# A screen of crystals of space group Pm that contain sulfur by effective hole mass

The question addressed here is which of 13 crystals of space group Pm that contain sulfur reaches an effective hole mass of 0.25 mₑ, allowing a deviation of 0.02 mₑ. Candidates were calculated singly with r2SCAN in GPAW 26.7.0.

Earlier calculations provide the band gap for every candidate, as given in the following table.

| candidate | band gap (eV) |
|---|---|
| Cd10Te3Se5S2 | 0.7 |
| Mg2BeCd2HgS6 | 2.1 |
| Cd5TeSe3S | 0.7 |
| Mn2Cu4SiGeS8 | 0.9 |
| Mg3Zn2CdS6 | 2.7 |
| NaAgH2S2 | 2.1 |
| ZnCdSeS | 1.4 |
| Mg3CdSe2S2 | 2.6 |
| K2Y2S3O | 2.7 |
| Cd6TeSe3S2 | 0.8 |
| ZnPb3SeS3 | 1.2 |
| Mg3ZnSeS3 | 3.3 |
| MgCdHg2SeS3 | 0.7 |

Earlier results for crystals of space group Pm that contain sulfur show that those with a larger band gap mostly have a larger effective hole mass. This tendency guides the choice of the next candidate. The value obtained for ZnCdSeS, the starting candidate, is 0.32 mₑ. As the result exceeds the target, the search moves to a smaller band gap. The next candidate, ZnPb3SeS3 (1.2 eV), yields 0.63 mₑ. With ZnPb3SeS3, the result departed from the target despite the rule of thumb. Other factors besides the band gap evidently play a part, and the search goes on. The next candidate is Cd10Te3Se5S2, selected for its smaller band gap of 0.7 eV, since the previous value was too high. Its result is 0.26 mₑ. Cd10Te3Se5S2 meets the target with 0.26 mₑ.